Target: an ionisation energy of 5.25 eV, within 0.09 eV. Candidates: 10 films that contain platinum. Each is calculated in turn with PBE, using GPAW 26.7.0. Earlier calculations give the band gap of each candidate:

```json
[
  {"candidate": "Cs2PtI3Cl3(11-20)", "crystal structure": "R3m", "film": "16.1 Å", "band gap (eV)": 1.2},
  {"candidate": "ZnPtAs2(11-20)", "crystal structure": "R3m", "film": "4.1 Å", "band gap (eV)": 0.6},
  {"candidate": "Cs2PtC2(11-20)", "crystal structure": "P-3m1", "film": "5.8 Å", "band gap (eV)": 0.5},
  {"candidate": "PtTeSe(11-20)", "crystal structure": "P-3m1", "film": "3.9 Å", "band gap (eV)": 0.3},
  {"candidate": "PtSnSe(001)", "crystal structure": "P2_13", "film": "6.4 Å", "band gap (eV)": 0.7},
  {"candidate": "PdPtS2(100)", "crystal structure": "P2/m", "film": "9.2 Å", "band gap (eV)": 0.2},
  {"candidate": "HfPtSe2S2(110)", "crystal structure": "Imm2", "film": "15.8 Å", "band gap (eV)": 0.3},
  {"candidate": "K2PtF6(10-10)", "crystal structure": "P-3m1", "film": "15.3 Å", "band gap (eV)": 2.4},
  {"candidate": "ZrPtSi(110)", "crystal structure": "half-Heusler", "film": "10.8 Å", "band gap (eV)": 0.1},
  {"candidate": "Na2PtC2(11-20)", "crystal structure": "P-3m1", "film": "9.1 Å", "band gap (eV)": 0.2}
]
```

Earlier results for films that contain platinum show that those with a larger band gap mostly have a higher ionisation energy. This guides the choice.

1. ZnPtAs2(11-20) is calculated first and gives 4.86 eV.
2. The result is below the target. A larger band gap is needed, so Cs2PtI3Cl3(11-20) (1.2 eV) comes next and gives 6.00 eV.
3. By a straight line through the last two points, the target lies near a band gap of 0.8 eV. PtSnSe(001), with 0.7 eV, comes closest and gives 5.26 eV.

This crystal meets the target 5.25 eV, and the search ends.